# A worked example: screening films with (11-20) faces by ionisation energy

Our goal is a crystal with an ionisation energy of 4.932 eV, within 0.040 eV, chosen from 13 films with (11-20) faces. The calculations use PBE in GPAW 26.7.0, and we run them for one candidate at a time. Before we begin, it helps to look at the band gap of each candidate. The values come from earlier calculations and are shown below.

```
candidate,crystal structure,film,band gap (eV)
Cd2TeS(11-20),–,"8 Å, Te at the surface",1.836
ZnHgTeSe(11-20),R3m,4.4 Å,1.754
In3SbAsN(11-20),P3m1,6.3 Å,0.285
Cs2RbKI4(11-20),–,"11 Å, K at the surface",3.429
AlInAs2(11-20),R3m,6.3 Å,0.484
ScInN2(11-20),–,"7 Å, Sc at the surface",1.329
AlN(11-20),wurtzite,4.7 Å,2.006
KNaCl2(11-20),R-3m,6.4 Å,4.100
Cd2SeS(11-20),R-3m,7.9 Å,0.253
AlGaInSb3(11-20),P3m1,4.5 Å,1.164
InCuSe2(11-20),R3m,6.2 Å,0.360
AlIn2As2P(11-20),P3m1,4.2 Å,1.792
Ag2BrCl(11-20),R-3m,6.1 Å,0.724
```

Earlier results for films with (11-20) faces show that those with a larger band gap mostly have a higher ionisation energy as well. We can use this to guide our choice among the candidates.

1. We begin the search with KNaCl2(11-20). The result is 5.812 eV.
2. Since the value exceeds the target, the next candidate should have a smaller band gap. The calculation for AlGaInSb3(11-20), whose band gap is 1.164 eV, gives 4.939 eV.

Because this result is within the tolerance, this crystal is the one we were looking for.